This study addressed the biaxial strain in its plane required for an ionisation energy of 4.786 eV in Sb4Te5Se (single layer), within 0.010 eV. The ionisation energy was calculated with RPBE using GPAW. The calculations were carried out on structures relaxed with PBE. Only the settings 0, +0.5, +1 and +2 % were available for the calculations.

A first calculation was performed at 0 % and yielded 4.686 eV. An extreme setting was used first, and its result was too low. This left settings on one side only. Of these, +1 % was calculated next, with a result of 4.747 eV. A linear estimate based on the last two runs gave about +1.64 %, and the next calculation was made at the nearest setting, +2 %. It gave 4.808 eV. No setting satisfied the tolerance. The target of 4.786 eV fell between the results for +1 % and +2 %, which are neighbours among the available settings. +2 % gave the nearest value, 4.808 eV. A straight-line interpolation between the two results reached the target at about +1.64 %.